# Worked exercise: setting the change in volume per atom of Sr2MgCu2Bi2O8 (I4/mmm) through the pressure

Task: find the pressure that gave Sr2MgCu2Bi2O8 (I4/mmm) a change in volume per atom of -1.846 %, to within 0.200 %. The calculations were done with PBE+D3 in CP2K. Only 1.5, 3, 4.5 and 6 GPa were open to calculation, so the answer had to be chosen from among these values.

The first run, at 4.5 GPa, gave -4.655 %.

Too low, but one run alone did not reveal which way to move. A run at 6 GPa followed and gave -5.888 %.

A straight line through the last two runs reached the target at about 1.1 GPa. The nearest available setting was 1.5 GPa, which gave -1.782 %.

The value was within the tolerance of the target, which ended the search.